Calculations with AM05, run in SIESTA 5.4.2, are used here to find which of 10 crystals that contain yttrium has a density of 8.2 g/cm³, within a tolerance of 0.2 g/cm³, testing one candidate at a time.

We already know the mean atomic mass of all candidates. The table lists it.

| candidate | mean atomic mass (u) |
|---|---|
| YAlN2 (P3m1) | 35.98 |
| YHfRu2 (P4/mmm) | 117.38 |
| YTlSe2 (R-3m) | 112.81 |
| Y2Si2O7 (C2/m) | 31.45 |
| Y3CF5 (P-62m) | 41.52 |
| YGaP2 (P-4m2) | 55.14 |
| YNbO4 (Cmmm) | 40.97 |
| YGaIn4N6 (P3) | 58.50 |
| YN (rock salt) | 51.46 |
| YTaO4 (P2/c) | 55.64 |

In earlier results for crystals that contain yttrium, the mean atomic mass and the density have mostly risen together, so that a higher mean atomic mass meant a higher density. The search follows this trend. For YHfRu2, tried first, the density is 11.0 g/cm³. The last result lies above the target, which calls for a lower mean atomic mass. The candidate YGaIn4N6, at 58.50 u, yields 6.3 g/cm³. To bring the value up toward the target, we take YTlSe2, with a higher mean atomic mass of 112.81 u. Its result is 6.6 g/cm³. That is where the search ends without a match. Judging by the results so far and the rule that guided the search, the crystal we are after should have a mean atomic mass between 112.81 u and 117.38 u, yet none of the candidates not yet tried falls in that range. The closest result, 6.6 g/cm³, came from YTlSe2.